# A crystal with a chosen density from among crystals of four elements

Among 10 crystals of four elements, we look for one whose density comes to 5.739 g/cm³ within 0.200 g/cm³, calculating the density with PBEsol in VASP 6.6.1 for one candidate after another.

The candidates are listed below together with their mean atomic mass, which is known already.

```
candidate         mean atomic mass (u)
ZrNb2Pb3O9 (Cm)                   69.5
ScAgPt3O8 (R3m)                   66.6
Zr2HfTaO8 (C222)                  55.8
GePbBi2Te5 (P1)                  148.4
WMoSiGe (P3m1)                    95.1
Ti2W2Si3Ge (Pm)                   77.5
BaSrZr2O6 (Imm2)                  50.3
Li4Nb4S7O (Cm)                    40.0
CdFeCoPb (P4mm)                  108.6
Y2Tl2TeS3 (Cm)                   101.3
```

Earlier results for crystals of four elements show that those with a higher mean atomic mass mostly have a higher density as well, and this guides the choice among the candidates. A first calculation, for GePbBi2Te5, gives 7.470 g/cm³. To bring the result down, a crystal with a lower mean atomic mass is chosen, namely CdFeCoPb at 108.6 u, and it yields 11.160 g/cm³. That CdFeCoPb moves the result away from the target runs against the rule of thumb and indicates that more than the mean atomic mass is involved. The search continues from here. To bring the result down, a crystal with a lower mean atomic mass is chosen, namely Li4Nb4S7O at 40.0 u, and it yields 4.510 g/cm³. On a linear estimate from the last two results, the target corresponds to a mean atomic mass of roughly 52.7 u. The closest remaining candidate is BaSrZr2O6, at 50.3 u, which yields 5.871 g/cm³. The value lies within the tolerance, so this is the crystal the search was meant to find.